Which of the crystals that contain oxygen has the wanted Debye temperature

Which crystal, of 8 crystals that contain oxygen, reaches a Debye temperature of 419.0 K, within 10.0 K? Candidates are calculated singly with PBEsol+U in VASP. Earlier calculations give the volume per atom of each candidate:

| candidate | structure | volume per atom (Å³) |
|---|---|---|
| TiSiO4 | I-4m2 | 10.3 |
| Cd2SeO | P-4m2 | 21.1 |
| MgO | rock salt | 9.3 |
| Ba2ZnTeO6 | Fm-3m | 13.2 |
| Sr2ZnTeO6 | Fm-3m | 12.2 |
| NiO | rock salt | 8.7 |
| PbTiO3 | cubic perovskite | 12.3 |
| BaSrZnTeO6 | F-43m | 12.7 |

For crystals that contain oxygen, earlier results link a larger volume per atom to a lower Debye temperature in most cases, which helps pick the next candidate.

PbTiO3 comes first. Its Debye temperature is 499.6 K. Too high. Next comes Ba2ZnTeO6, with a larger volume per atom of 13.2 Å³. Result: 404.4 K. Linear estimate: a volume per atom of about 13.1 Å³. Nearest remaining candidate: BaSrZnTeO6, at 12.7 Å³. Result: 450.4 K. The search stops here. Judging by the results and the rule that guided the search, a crystal with 419.0 K should have a volume per atom from 12.7 Å³ to 13.2 Å³. No candidate still untried has a volume per atom in that window. The closest was Ba2ZnTeO6, with 404.4 K.